For NiAuSn (I4/mmm), the strain along [100] under uniaxial stress is sought at which the density equals 12.19 g/cm³, within 0.01 g/cm³. Calculations with r2SCAN+rVV10, carried out in the unnamed code, provide the answer. It should be understood that results can be obtained solely at -1.5, -0.75, 0, +0.75 and +1.5 %.

The search begins at -0.75 %, where the value obtained is 12.21 g/cm³.

At this stage the result is too high. It is known that stretching a crystal usually lowers its density, and the search therefore moves to 0 %, where the value is 12.19 g/cm³.

This value lies within the tolerance, so no further runs are needed.